Using UPET 0.3.1 with PET-MAD-S 1.6, we search for the strain along [001] under uniaxial stress at which the uniaxial stress of PtMo (Pmma) equals −1.87 GPa, allowing 0.40 GPa. Runs can be performed at -1, -0.5, +0.5 and +1 %, but not at any intermediate setting.

The first calculation, at −1 %, yields −4.07 GPa.
Given that more stretching needs more tensile stress, we step from a result that is too low to −0.5 %. There we find −2.01 GPa.
This is within the tolerance, so the search ends here after two runs.